Target: a mean nearest-neighbour distance of 2.793 Å, within 0.020 Å. Candidates: 10 crystals that contain yttrium. I calculate them one by one with PBEsol, in VASP.

The mean atomic mass is known in advance for all candidates:

```
candidate           mean atomic mass (u)
LaY (WC type)                     113.91
YIn5N6 (P-3m1)                     62.25
YScN2 (Imma)                       40.47
Y3InP4 (Pm-3m)                     63.18
YScAl2As4 (I4/mmm)                 60.94
Na2YTe2F (Cmmm)                    68.18
YGe (Cmcm)                         80.77
YSc4N5 (Immm)                      33.88
Y2Sc4AlIn3N10 (C2)                 43.46
YGaGe (P-62m)                      77.09
```

Among crystals that contain yttrium, a higher mean atomic mass has mostly gone with a larger mean nearest-neighbour distance in earlier results. This guides my choice.

1. YGaGe comes first. It gives 2.644 Å.
2. That is below the target. Next is YGe, with a higher mean atomic mass of 80.77 u. Result: 2.794 Å.

That matches 2.793 Å, so the search ends here.